At what share of Mo replaced by Ta does the mean nearest-neighbour distance of W3Mo3B2P2 (Amm2) reach 2.2562 Å, within 0.0030 Å? Calculations with PBEsol in VASP 6.6.1 answer this. Calculations can be run at 0, 33.3, 66.7 and 100 % and at no other settings.

The search starts at 100 %. The result there is 2.3216 Å. The search began at the end of the range. That first value was too high. So the remaining settings all lie on one side. Next comes 66.7 %, which gives 2.2706 Å. Still short of the target, though the last step helped. The search goes on to 33.3 %. There the value is 2.2664 Å. Not far enough yet. The next setting is 0 %, further in the same direction. It gives 2.2569 Å. The result meets the target within the tolerance. No further runs are needed.